Using HSE03 in the unnamed code, we search for the biaxial strain in the (10-10) plane at which the volume per atom of Ti4W5 (P-3m1) equals 15.82 Å³ within 0.03 Å³. Calculations can be run at -2, -1, 0, +1 and +2 % and at no other settings.

Starting at 0 % gives 15.99 Å³. It is known that stretching a crystal usually gives it more volume. With the value too high, the next setting is -1 %, and it gives 15.82 Å³. That lies within tolerance of the target of 15.82 Å³. The search ends after two runs.